The aim is to find the pressure at which the Poisson's ratio of BP (wurtzite) reaches 0.162, within 0.003. This is determined by calculations with PBEsol in VASP. The set of admissible settings is restricted to 0, 4, 8 and 16 GPa.

The first run, at 16 GPa, gives 0.186. With the first run placed at the limit of the range and its value above the target, the choice of direction is fixed. The workflow proceeds to 4 GPa, for which the result is 0.150. A straight line through the last two runs reaches the target at about 8.0 GPa. The nearest available setting is 8 GPa, which gives 0.163. This value agrees with the target of 0.162 within the tolerance, so no further run is required.